Which of the 11 crystals that contain zinc has a minimum direct gap of 2.800 eV, within 0.100 eV, is found by calculating candidates in turn with HSEsol in the unnamed plane-wave code. The geometries come from an earlier relaxation with PBEsol.

For each candidate, the mean atomic mass is already available:

```
candidate	structure	mean atomic mass (u)
Mg3Zn2O5	R-3m	28.4
ZnPbS2	R-3m	84.2
ZnO	rock salt	40.7
Zn5Se2S3	C2	58.1
Mg3Zn2CdSe6	P31m	65.8
Zn3HgTeS3	Cm	77.6
Zn5TeSe4	I-4m2	77.0
Zn2CdTe3	I-4m2	104.3
K2ZnCdAs2	P-6m2	67.6
SrZnTeO	Cmcm	74.1
Zn2Sn5O7	C2/m	59.7
```

The choice is guided by earlier results for crystals that contain zinc: in these, a higher mean atomic mass mostly comes with a smaller minimum direct gap. The first candidate is ZnPbS2. Its minimum direct gap comes out at 1.464 eV. Too low, so a lower mean atomic mass is chosen: Zn2Sn5O7, at 59.7 u. Result: 0.941 eV. The rule of thumb fails for Zn2Sn5O7, whose result moved away from the target. So the mean atomic mass is not sufficient as a guide, and the search proceeds. Since the value is below the target, we move to a lower mean atomic mass and take Mg3Zn2O5, whose mean atomic mass is 28.4 u. The result is 4.643 eV. Fitting a straight line to the last two results gives a mean atomic mass of roughly 44.0 u. Of those left, ZnO (40.7 u) is nearest, and its value is 3.843 eV. The linear estimate from the last two results is a mean atomic mass of about 56.7 u. The closest remaining candidate is Zn5Se2S3, at 58.1 u, which gives 2.868 eV. This is the crystal that was looked for. The search took five runs.